Among 11 crystals that contain platinum, one with a product of resistivity and mean free path of 7.73 ×10⁻¹⁶ Ω m² within 0.20 ×10⁻¹⁶ Ω m² is sought. The calculations use PBE in GPAW 26.7.0, one candidate at a time. From earlier calculations, Fermi velocity is already known for each candidate:

| candidate | mean Fermi velocity (×10⁵ m/s) |
|---|---|
| AlCoPt (P3m1) | 2.887 |
| Mg2GaPt (F-43m) | 10.159 |
| FePt (P4/mmm) | 4.995 |
| AuPt (P4/mmm) | 4.867 |
| Zn2GaPt (F-43m) | 8.881 |
| TaPtRu2 (Heusler) | 2.876 |
| AlCuPt2 (P4/mmm) | 5.897 |
| GaAg2Pt (F-43m) | 10.249 |
| Pt2Si (I4/mmm) | 10.416 |
| CuPt (P4/mmm) | 4.088 |
| AlNiPt (P3m1) | 4.439 |

The choice of candidates draws on earlier results for crystals that contain platinum, in which those with a higher Fermi velocity mostly show a larger product of resistivity and mean free path.

1. Starting with Pt2Si, the calculation gives 11.24 ×10⁻¹⁶ Ω m².
2. Since the result is above the target, Zn2GaPt is chosen next for its lower Fermi velocity of 8.881 ×10⁵ m/s. Its result is 10.19 ×10⁻¹⁶ Ω m².
3. From the last two results, a straight line points to a Fermi velocity of about 5.285 ×10⁵ m/s. Closest to that is FePt, with 4.995 ×10⁵ m/s, which gives 7.80 ×10⁻¹⁶ Ω m².

With this result the crystal that was looked for has been found.